## Which of the crystals that contain silver has the wanted minimum direct gap

The question was which of 9 crystals that contain silver had a minimum direct gap of 4.758 eV, within 0.100 eV. We calculated the minimum direct gap one candidate at a time, with HISS in the unnamed plane-wave code. The volume per atom of every candidate was already known from earlier calculations. Here they are.

| candidate | volume per atom (Å³) |
|---|---|
| GaAgO2 (R-3m) | 11.839 |
| AgInTe2 (I-42d) | 33.736 |
| Ag2HgSnTe3S (Cc) | 31.122 |
| MgAg2SnTe3S (Cc) | 30.773 |
| CdAg2SnTe3S (Cc) | 31.184 |
| Al2Ag2SeS3 (C2) | 22.000 |
| Ag3P (ReO3 type) | 27.748 |
| Mg2AlAgSe4 (I-42m) | 25.367 |
| LaAgO2 (R-3m) | 19.355 |

We relied on a trend seen in crystals that contain silver. Where the volume per atom was larger, the minimum direct gap was mostly smaller. The next candidate was picked on that basis. The first candidate was Ag3P. Its minimum direct gap came out as 2.098 eV. Below the target. A crystal with a smaller volume per atom was needed. We took LaAgO2 (19.355 Å³), which gave 4.696 eV. This was the crystal we were looking for. The search stopped.